This search covered 9 crystals that contain manganese and sought a maximum atomic spin moment of 4.811 μB, within 0.080 μB. Each candidate was calculated individually with PBE using CP2K. Values of the volume per atom from earlier calculations were available for all candidates and are given below.

| candidate | volume per atom (Å³) |
|---|---|
| Sr2TiMnO6 (P4/mmm) | 11.835 |
| CsMnI3 (P6_3/mmc) | 43.211 |
| MnCu2SnS4 (I-42m) | 20.908 |
| MnNi2Sn (Heusler) | 14.258 |
| MnNiSb (half-Heusler) | 17.566 |
| Mn2SeS (C2/m) | 18.322 |
| MnGe3Se2S2 (Imm2) | 20.977 |
| BaSrMn2O6 (P4/mmm) | 12.054 |
| Mn2TeSe (R3m) | 29.620 |

Previous results on crystals that contain manganese showed the volume per atom and the maximum atomic spin moment mostly rising together, those with a larger volume per atom having a larger maximum atomic spin moment. This guided the search.

The first candidate was Mn2TeSe, with a calculated maximum atomic spin moment of 4.964 μB. The value lay above the target, and the search moved to a smaller volume per atom. The candidate MnGe3Se2S2, with a volume per atom of 20.977 Å³, gave 4.777 μB. This value fell within the tolerance, so the crystal was accepted and the search was concluded.